### Screening crystals that contain lanthanum for a target density

The search covers 11 crystals that contain lanthanum and stops at one whose density is 7.152 g/cm³, within 0.100 g/cm³. Calculations use PET-OMat-S in UPET, one candidate per run.

For all candidates, the mean atomic mass is known beforehand:

\begin{tabular}{lrr}
\hline
candidate & structure & mean atomic mass (u) \\
\hline
LaMnBiAs & I4/mmm & 119 \\
NaLi2LaSb2 & P-3m1 & 70 \\
La2LuYO6 & Pm & 64 \\
La2NiPdSi4 & Amm2 & 69 \\
La2ScAlO6 & Pm & 45 \\
Li2La2GaIn11 & Fmm2 & 102 \\
LaAl7N8 & P4/mmm & 27 \\
LaY3Al8 & I-42d & 52 \\
Ba2LaCu3O7 & Pmmm & 55 \\
Sr2LaFeO6 & R-3 & 47 \\
LaMn2Ge2 & I4/mmm & 79 \\
\hline
\end{tabular}

Among crystals that contain lanthanum, a higher mean atomic mass mostly goes with a higher density, according to earlier results. This guides the choice of candidates.

Calculation of LaMnBiAs comes first and gives 7.915 g/cm³. The result lies above the target. Next is LaMn2Ge2, whose mean atomic mass of 79 u is lower, and the calculation gives 7.170 g/cm³. With this value inside the tolerance, the crystal is the one sought, and the workflow finishes after two runs.